Sought: the pressure at which MgZnGeSb2 (P-6m2) has a mean nearest-neighbour distance of 2.653 Å, within 0.001 Å. Calculations with WC in SIESTA. Only the settings 0, 0.5, 1 and 1.5 GPa are available for runs.

At 0 GPa the value is 2.680 Å. As pressure usually brings the atoms closer together, a value that is too high points to 1 GPa. That run gives 2.663 Å. By a straight line through the last two runs, the target lies at about 1.59 GPa. Run at 1.5 GPa, the nearest available: 2.653 Å. That matches 2.653 Å within tolerance, and the search stops here, after three runs.